Tuning the basal-plane product of resistivity and mean free path of TiCd (P4/nmm) through the biaxial strain in the (001) plane

The question addressed by these PBEsol calculations in VASP 6.6.1 is at which biaxial strain in the (001) plane the basal-plane product of resistivity and mean free path of TiCd (P4/nmm) equals 13.60 ×10⁻¹⁶ Ω m², within a tolerance of 0.06 ×10⁻¹⁶ Ω m². Only the settings 0, +1, +2 and +3 % were available for the runs.

At 0 %, the first calculation gives a value of 12.78 ×10⁻¹⁶ Ω m². The opening run sat at one end of the available settings, and the value it produced was too low. The remaining candidates all lie on one side, so +2 % comes next. Its result is 13.88 ×10⁻¹⁶ Ω m². Since the results at 0 % and +2 % bracket the target, +1 % is tried next and yields 13.61 ×10⁻¹⁶ Ω m². This meets the target of 13.60 ×10⁻¹⁶ Ω m² within the tolerance, so the search stops after three runs. By interpolation between the results, a value of exactly 13.60 ×10⁻¹⁶ Ω m² corresponds to about +0.99 %.